**Search for a specific product of resistivity and mean free path among crystals of space group Fd-3m**

Which of the 9 crystals of space group Fd-3m has a product of resistivity and mean free path within 0.40 ×10⁻¹⁶ Ω m² of 5.91 ×10⁻¹⁶ Ω m²? I calculated the candidates in turn with r2SCAN, using the unnamed plane-wave code. From earlier calculations, the volume per atom is already available for all candidates:

```
candidate,volume per atom (Å³)
TiW,16.04
NaPd,17.73
LiZn,14.17
NaIn,24.59
VW,14.57
TaW,16.76
WMo,15.78
LiCd,18.57
NaAu,19.72
```

As a guide, earlier results for crystals of space group Fd-3m suggest that a larger volume per atom usually goes with a larger product of resistivity and mean free path, and candidates are chosen on that basis. For the first candidate, LiCd, the product of resistivity and mean free path comes out as 10.15 ×10⁻¹⁶ Ω m². The value is too high. Moving to a smaller volume per atom, the next candidate was NaPd, with 17.73 Å³, and it gave 15.64 ×10⁻¹⁶ Ω m². Contrary to the expected trend, NaPd took the result further from the target. The volume per atom alone does not decide the outcome. Since the result is above the target, I chose a crystal with a smaller volume per atom, namely WMo (15.78 Å³), which gave 8.33 ×10⁻¹⁶ Ω m². A linear estimate from the last two points places the target near a volume per atom of 15.13 Å³. The closest remaining candidate is VW, at 14.57 Å³, which yielded 5.78 ×10⁻¹⁶ Ω m². This crystal is accordingly the one that was being looked for, and no further candidates need to be examined.